We determine the biaxial strain in the (001) plane at which the minimum direct gap of SrClF (P4/nmm) reaches 7.43 eV within 0.01 eV, using HSE06@PBE calculations in GPAW. Before the present calculations, each structure was relaxed with PBEsol. Runs are available at -2.4, -1.2, 0, +1.2 and +2.4 % and at no intermediate values.

Starting from 0 %, the result is 7.34 eV. Below target after one run, the search continues at +1.2 %, with a result of 7.38 eV. The linear estimate from the last two runs is about +2.7 %. At +2.4 %, nearest to it, the result is 7.42 eV. Reaching 7.42 eV at +2.4 %, the calculation meets the target.